A target effective hole mass among crystals that contain germanium

Which of 10 crystals that contain germanium has an effective hole mass of 1.995 mₑ, within 0.070 mₑ? We calculated the effective hole mass for one candidate at a time with PBEsol in GPAW.

The band gap of each candidate is already known from earlier calculations:

| candidate | structure | band gap (eV) |
|---|---|---|
| Mg2TiGeO6 | R3 | 3.28 |
| HfGeO4 | I4_1/amd | 4.01 |
| HfGeO4 | P2_1/c | 2.51 |
| SiGe2 | I-4m2 | 0.42 |
| ScGe2BiTe4Se | Cm | 0.56 |
| HfSi2GeO8 | C2/m | 3.12 |
| Ge2SnC3 | Cc | 1.33 |
| GeSeS | P1 | 1.72 |
| TiGeO4 | I-4m2 | 2.51 |
| Be2SiGeAs2P2 | P1 | 0.56 |

Earlier results for crystals that contain germanium suggest that the effective hole mass is mostly larger where the band gap is larger, and the search uses this as a guide.

The first candidate is HfSi2GeO8, with an effective hole mass of 1.487 mₑ.

That is too low, so next is a crystal with a larger band gap: HfGeO4 (I4_1/amd), at 4.01 eV. It gives 2.308 mₑ.

A straight line through the last two results puts the target at a band gap of about 3.67 eV. Of those left, Mg2TiGeO6 comes nearest (3.28 eV), and it gives 1.588 mₑ.

The closest result was 2.308 mₑ, obtained for HfGeO4 (I4_1/amd). That is not close enough, as the results and the guiding rule indicate a band gap between 3.28 eV and 4.01 eV, and no candidate left untried lies in that range. The search therefore closes without a result.